Which of 11 crystals of three elements has an extinction coefficient at 589 nm of 3.9 within 0.1? Candidates are calculated one after the other with PBEsol in VASP 6.6.1.

Values of band gap for each candidate, from earlier calculations, are listed below.

```
candidate  structure  band gap (eV)
MgSiP2         I-42d            1.1
Ga2TeS2       I4_1md            2.0
Ti3Bi4O12     I4/mmm            1.7
SiSnAs2        I-42d            0.0
SiSn6O8        F-43m            1.3
VAuO3            R-3            0.4
BaW2O6         P-31m            0.0
ZnCuO2          P3m1            0.0
LaLuO3          Pnma            4.2
TiNiO3           R-3            0.8
CaMoO3        I4/mcm            0.0
```

Earlier results show that extinction coefficients at 589 nm of crystals of three elements mostly fall as their band gaps rise. The choice of candidates follows this.

Starting with Ga2TeS2, the result is 0.0.

Too low. Moving to a smaller band gap, the next run is SiSnAs2 (band gap 0.0 eV), with a result of 3.9.

The result matches the target, which identifies this crystal as the one sought and ends the search.